This section seeks the pressure that brings the lattice parameter a of Si2GeO6 (C222) to 5.071 Å within 0.007 Å, using a series of PBEsol calculations in VASP. The set of settings at which calculations were possible is limited to 0, 3, 6, 9 and 12 GPa.

At 3 GPa, the initial run yields 5.105 Å. The search has so far produced a value that is too high. As pressure usually shortens the lattice parameters, the next run is made at 6 GPa, which returns 5.069 Å. Since this agrees with the target of 5.071 Å to within the tolerance, the search concludes after two runs.